## How the biaxial strain in the (100) plane sets the mean nearest-neighbour distance of Al6FeMo (C2/m)

At which biaxial strain in the (100) plane does the mean nearest-neighbour distance of Al6FeMo (C2/m) reach 2.5851 Å, within 0.0070 Å? We answer this with MACE-MPA-0 calculations in MACE 0.3.16. The calculations are limited to a fixed set of settings, namely -2.4, -1.2, 0, +1.2 and +2.4 %.

The search begins at 0 %, with a result of 2.6166 Å.
It is well established that stretching a crystal usually moves its atoms apart. With the current value too high, the sensible next choice is -2.4 %, and it yields 2.5490 Å.
A straight line through the last two runs reaches the target at about -1.1 %. The nearest available setting is -1.2 %, which gives 2.5827 Å.
This is close enough to the target of 2.5851 Å, within the tolerance, and the search ends after three runs.

For reference, every run described above is collected in the following table, in the order it was carried out.

| strain (%) | mean nearest-neighbour distance (Å) |
|---|---|
| 0 | 2.6166 |
| -2.4 | 2.5490 |
| -1.2 | 2.5827 |